At which share of Se replaced by S does the lattice parameter b of TaMoSe4 (single layer) reach 5.772 Å, within 0.010 Å? We answer this with calculations using r2SCAN+rVV10 in VASP. We can only run the calculations at the following settings: 0, 25, 50, 75 and 100 %. Values in between are not available.

The first run, at 25 %, gives 5.827 Å. The result is too high, but a single run does not show which way to move. A second run at 75 % gives 5.716 Å. With a straight line through the two latest results, we expect the target near 50 %. The nearest setting we have is 50 %, and there we get 5.765 Å. Good, that lies within the tolerance of the target value. The search ends here.